## Band gap of ZrTi3O8 (P2/m) as a function of biaxial strain in the (100) plane

At which biaxial strain in the (100) plane does the band gap of ZrTi3O8 (P2/m) reach 2.004 eV, within 0.010 eV? Calculations with PBE in Quantum ESPRESSO 7.5 answer this. We can run the calculation at -3, -1.5, 0, +1.5 and +3 % only.

Start at 0 %. The result is 1.957 eV. Too low, and one run gives no direction. A second run follows at +3 %. It gives 1.867 eV. The last two runs give a straight line. It reaches the target at about -1.6 %. We run at -1.5 %, the nearest setting, and get 2.004 eV. This is within the tolerance of the target value. We stop here after three runs.